Dependence of the volume per atom of VCr2Te4 (C2/m) on the biaxial strain in the (001) plane

Calculations with PBEsol, performed in VASP, are used to find the biaxial strain in the (001) plane at which VCr2Te4 (C2/m) has a volume per atom of 21.4 Å³, allowing a deviation of 0.1 Å³. Calculations are available only at the settings -3, -2, -1 and 0 %.

Starting at 0 %, the calculation produces 22.3 Å³. The value so far is too high. Since stretching a crystal usually gives it more volume, the next run used −1 %, which gave 22.0 Å³. From the last two runs, a linear estimate puts the target at roughly −3.0 %. At −3 %, the nearest setting available, the result is 21.4 Å³. This is close enough to the target of 21.4 Å³, and the search stops.